Here we search among 15 calcium vacancies for a crystal with a defect formation energy of 8.9 eV, give or take 0.3 eV. Each candidate is calculated separately with PBEsol in the unnamed code.

For each candidate we also know the outward shift of the neighbours from previous calculations. These values are collected in the following table.

| candidate | crystal structure | defect | mean outward shift of neighbours (Å) |
|---|---|---|---|
| Ca3As2P | P-62m | Ca vacancy (site 2 of 2), cell of 35 atoms | 0.1 |
| CaCl2O4 | – | Ca vacancy, sheet, cell of 27 atoms | 0.4 |
| Ca3Ag3SbAs2 | P-62m | Ca vacancy, cell of 26 atoms | 0.0 |
| Ca2Al7Cu | P4mm | Ca vacancy (next to 12 Al and 4 Cu), cell of 39 atoms | 0.0 |
| CaTiO3 | cubic perovskite | Ca vacancy, cell of 39 atoms | 0.1 |
| SrCaF4 | P4/mmm | Ca vacancy, cell of 47 atoms | 0.3 |
| Ca2VO3 | C2/m | Ca vacancy, cell of 47 atoms | 0.1 |
| CaAu5 | F-43m | Ca vacancy, cell of 23 atoms | 0.0 |
| SrCaTi2O6 | I-42m | Ca vacancy, cell of 39 atoms | 0.2 |
| CaHg | Cmmm | Ca vacancy, +1% biaxial strain in the (110) plane, cell of 31 atoms | 0.0 |
| Ca3Zn2Cu2P4 | P-3m1 | Ca vacancy (next to 6 Cu and 6 P), cell of 32 atoms | 0.0 |
| Ca3SiO5 | R3m | Ca vacancy (site 1 of 3), cell of 26 atoms | 0.3 |
| CaAl2Ni3 | P6/mmm | Ca vacancy, cell of 35 atoms | 0.0 |
| CaCuO2 | P4/mmm | Ca vacancy, cell of 31 atoms | 0.1 |
| CaLa2S4 | I-42d | Ca vacancy, cell of 27 atoms | 0.2 |

Earlier results for calcium vacancies show that those with a larger outward shift of the neighbours mostly have a higher defect formation energy as well, and we can use this to guide our choice. We begin with the Ca vacancy in Ca2Al7Cu, whose defect formation energy comes out as 3.1 eV. Since the result is too low, the next candidate should have a larger outward shift of the neighbours. The Ca vacancy in SrCaTi2O6, at 0.2 Å, gives 8.9 eV. This crystal therefore meets the target of 8.9 eV within the tolerance, and the search stops after two runs.